At which biaxial strain in the (100) plane does the strain normal to the plane of Ga2Ru (Fddd) reach −1.245 %, within 0.100 %? This section answers the question with PBEsol calculations in the unnamed code. Calculations are available only at -2, -1, +1 and +2 %.

At −1 %, the starting point, the value is 0.693 %. It is known that a crystal that is stretched in a plane usually gets thinner across it. Given a result that is too high, the search continued with +1 %, which gave −0.662 %. From a linear estimate through the last two points, the target lies at about +1.9 %. The next run therefore uses +2 % and gives −1.315 %. The value falls within the tolerance, which ends the search after three runs.